We search 9 crystals of four elements for a band gap of 0.59 eV, within 0.10 eV. Candidates are calculated one by one with LDA in SIESTA. Before these calculations, each structure was relaxed with PBEsol.

As a guide, here is the known mean atomic mass of every candidate.

```
candidate,structure,mean atomic mass (u)
Ba2NiWO6,Fm-3m,61
GaInSbN,P3m1,80
KInP2S7,C2,40
Al2GaBN4,I-42m,24
BaTaIr6Si4,P6/mmm,132
ScAl2InO6,Cm,31
YSc3In2N6,C2/m,45
Sc2Al2GaN5,Imm2,28
TiMnCo4Sn2,P4/mmm,72
```

Earlier results on crystals of four elements show mean atomic mass and band gap moving in opposite directions in most cases. So a higher mean atomic mass points to a smaller band gap.

1. Starting with KInP2S7, we obtain 1.91 eV.
2. Since the value is too high, the next candidate has a higher mean atomic mass. That is TiMnCo4Sn2, with 72 u. Its result is 0.00 eV.
3. Assuming a straight line through the last two results, the target lies at a mean atomic mass of about 62 u. We pick Ba2NiWO6, whose mean atomic mass of 61 u is closest, and get 0.58 eV.

This crystal fits. No further candidate is needed.